### Adjusting the pressure to reach a target band gap in NaBiO2 (P4mm)

At which pressure does the band gap of NaBiO2 (P4mm) reach 0.872 eV? We allow a tolerance of 0.020 eV and find the answer with PBE calculations in VASP 6.6.1. We cannot choose any setting we like here. The only ones we can run are 0, 2.5, 5 and 7.5 GPa.

Our first calculation is at 0 GPa, and the result is 1.159 eV. With 2.5 GPa, the next run gives 0.982 eV. We chose this setting because the first run, made at one end of the range, gave a value that was too high, which leaves only the settings on one side. If we draw a straight line through the last two results, it meets the target at roughly 4.1 GPa. We take the closest available setting, 5 GPa, and get 0.884 eV. This is close enough to the target of 0.872 eV, so the search ends after three runs.

Here is a summary of each run in this example, in the same order as they were carried out.

| pressure (GPa) | band gap (eV) |
|---|---|
| 0 | 1.159 |
| 2.5 | 0.982 |
| 5 | 0.884 |